The question here is which of 12 crystals of 5 elements has a band gap of 3.4 eV, within 0.2 eV. The band gap is calculated with r2SCAN in GPAW, one candidate at a time. Before these calculations, all structures had been relaxed with LDA.

The following table lists the known mean atomic mass of each candidate.

```
candidate     structure  mean atomic mass (u)
TaAlSiGeO8        I-4m2                    36
NaLiTaNbO6           R3                    40
Ta2W2Mo2As5P         Cm                   111
BaSrTiSnO6        F-43m                    49
BaNaZrNbO6        F-43m                    44
CsZnBP2O8           P-1                    31
K2SnBiAsS6           P3                    61
YScGaInN4          P2/m                    47
ScAlGaInO6           R3                    35
TaWMoAsP2            Cm                   100
TaWMoAs2P            Cm                   107
BaNaZrTaO6        F-43m                    53
```

Among crystals of 5 elements, a higher mean atomic mass has mostly gone with a smaller band gap in earlier results. We use this to pick the next candidate. We start with CsZnBP2O8. Its band gap is 6.0 eV. Since the result exceeds the target, the next choice is K2SnBiAsS6, whose mean atomic mass of 61 u is higher. It yields 1.7 eV. A straight line through the two latest results meets the target at a mean atomic mass of about 49 u, so the next candidate is BaSrTiSnO6, at 49 u. It yields 3.7 eV. Drawing a straight line through the last two results, we expect the target near a mean atomic mass of 51 u. BaNaZrTaO6, with 53 u, is the nearest remaining candidate and gives 3.3 eV. This is the crystal we were looking for, and the search ends here.